Adjusting the volume per atom of NbMoSe4 (P-3m1) by varying the strain along [11-20] under uniaxial stress

Which strain along [11-20] under uniaxial stress brings the volume per atom of NbMoSe4 (P-3m1) to 21.225 Å³, within 0.020 Å³, was established by successive r2SCAN+D3(BJ) calculations with VASP. Only the settings -0.75, 0, +0.75 and +1.5 % can be examined, as the runs are restricted to these values.

The value obtained at +0.75 %, the starting point, is 21.354 Å³. Because stretching a crystal usually gives it more volume, a result that is too high points to the side of the range where -0.75 % lies, and the run at that setting gave 21.171 Å³. A linear estimate based on the two most recent runs places the target near -0.31 %, so the next calculation is made at 0 %, the closest available setting. It yields 21.267 Å³. The search thus closes without a match. The results at -0.75 % and 0 % lie on either side of the target of 21.225 Å³, with 0 % the nearer at 21.267 Å³, but neither is within the tolerance. Joining the two results by a straight line puts the target at approximately -0.33 %.

The runs described above are listed in the following table in the order in which they were carried out.

| strain (%) | volume per atom (Å³) |
|---|---|
| 0.75 | 21.354 |
| -0.75 | 21.171 |
| 0 | 21.267 |